Using PET-OMat-S in UPET, we look for the biaxial strain in the (0001) plane that brings the mean nearest-neighbour distance of LaSeF (P6_3/mmc) to 2.717 Å, with a tolerance of 0.003 Å. The available settings are limited to -1, 0, +1 and +2 %.

The first calculation is done at 0 %. It comes out at 2.697 Å.

Our current value is too low, and stretching a crystal usually moves its atoms apart. The search therefore moves to +2 %, which gives 2.734 Å.

A straight line through the last two runs reaches the target at about +1.1 %. The nearest setting available is +1 %, which gives 2.716 Å.

That is within the tolerance, so the search ends here.